We look for the share of In replaced by Ga that brings the band gap of InP (zinc blende) to 2.120 eV, with a tolerance of 0.050 eV. Each run uses GLLB-SC in GPAW. The crystal structures were relaxed with PBEsol before these calculations. Only the settings 0, 25, 50, 75 and 100 % are available for runs.

A first calculation at 100 % gives 2.513 eV. The first value is too high, and the setting behind it already lies at the edge of the range. The remaining candidates all lie on one side, and 75 % comes next. It yields 2.123 eV. The value is within the tolerance, and the search ends after two runs.